Electron affinity of AlAs (zinc blende) as a function of thickness of a film with (110) faces

We want to know the thickness of a film with (110) faces at which AlAs (zinc blende) has an electron affinity of 4.49 eV, to within 0.03 eV. The runs below were done with SCAN in GPAW 26.7.0. Before these calculations, all structures had been relaxed with PBE. Results can be looked up for the settings 6.1, 10.1, 14.2 and 18.2 Å, but not for any intermediate setting.

A first calculation at 6.1 Å yields 5.07 eV. With the first run at the edge of the range and its value too high, there is just one direction left. We continue with 14.2 Å and obtain 4.44 eV. The runs at 6.1 Å and 14.2 Å fall on either side of the target. A run at 10.1 Å, in between, gives 4.51 eV. This is within the tolerance, so the search stops here.